Target density for La2PbS4 (I-42d): a search over the strain along [110] under uniaxial stress

The aim here is to find the strain along [110] under uniaxial stress that gives La2PbS4 (I-42d) a density of 6.037 g/cm³ within 0.006 g/cm³. All calculations were done with PET-MAD-S 1.6+D3(BJ) in UPET. Only -3, -1.5, 0, +1.5 and +3 % can be used as settings.

The first run, at +1.5 %, gives 6.019 g/cm³. The value so far is too low. Since stretching a crystal usually lowers its density, I moved to −1.5 %, which gave 6.073 g/cm³.

A straight line through the last two runs reaches the target at about +0.5 %. The nearest available setting is 0 %, which gives 6.051 g/cm³. No available setting meets the tolerance. The target of 6.037 g/cm³ lies between the results for 0 % and +1.5 %, which are neighbouring settings, but neither is close enough. The closer of the two is 0 %, with 6.051 g/cm³. A straight line between the two results reaches the target at about +0.7 %.